The target is a shear modulus of 55 GPa, within 1 GPa, and the candidates are 8 crystals of space group F-43m that contain oxygen. Calculations with PET-OMat-S in UPET 0.3.1 are run for one candidate after another.

Previous calculations have determined the mean nearest-neighbour distance of each candidate. These values are collected in the table below.

```
candidate  mean nearest-neighbour distance (Å)
ZrSiO4                                    1.69
TiSiO4                                    1.66
CaCr4CoO8                                 2.03
ZnCr4CoO8                                 2.01
Na4WMoO8                                  1.98
ZnIn4NiO8                                 2.10
HfSiO4                                    1.68
BeMoO4                                    1.65
```

For crystals of space group F-43m that contain oxygen, earlier results indicate that the shear modulus is mostly higher where the mean nearest-neighbour distance is larger. The search uses this to decide which candidate to try.

Starting with Na4WMoO8, the calculated shear modulus is 29 GPa. The last result falls short of the target, so CaCr4CoO8 is calculated next, with a larger mean nearest-neighbour distance of 2.03 Å. It gives 55 GPa. This crystal is the one that was looked for, so the search ends here.